# Candidates from crystals that contain silver for a given density

Goal: among 14 crystals that contain silver, find one with a density of 6.382 g/cm³ (tolerance 0.300 g/cm³). Each candidate is calculated separately in VASP 6.6.1 at the PBEsol level. For each candidate the table gives the mean atomic mass, which is known beforehand.

```
candidate,mean atomic mass (u)
AlCd2AgO4 (P2/m),52.96
Li3AgBr4 (Pm-3m),56.04
NiCuAgSn (Pm),87.20
TaAg (Cmmm),144.41
CuAgPdSb (P3m1),99.90
NiAg3 (Cu3Au type),95.58
Ag4TeSeS4 (Cm),76.63
Ag2AuPd2 (Aea2),125.11
NiCu2Ag3Sn2 (Pm),93.35
CuAgCl2 (P-4m2),60.58
ScAg (CsCl type),76.41
Ca2AgGe (Amm2),65.16
Al3Ag2 (P-3m1),59.34
MnAg3 (Cmmm),94.64
```

Among crystals that contain silver, a higher mean atomic mass mostly goes with a higher density, according to earlier results. The choice follows this.

Beginning with Li3AgBr4 gives 4.391 g/cm³. To bring the value up, ScAg is chosen (mean atomic mass 76.41 u, higher). Result: 6.544 g/cm³. This is the crystal that was looked for, so the search stops here.